**Finding the right biaxial strain in the (001) plane for a target density of K2Se (antifluorite)**

Using PBE in VASP, we search for the biaxial strain in the (001) plane that gives K2Se (antifluorite) a density of 2.21 g/cm³, within a tolerance of 0.01 g/cm³. Only the settings 0, +1.2, +2.4 and +3.6 % can actually be computed here.

The first run, at +2.4 %, gives 2.17 g/cm³. The current value is too low. From physics, stretching a crystal usually lowers its density, so the search moves on to +1.2 %. The result is 2.21 g/cm³. That meets the target, so we stop after two runs.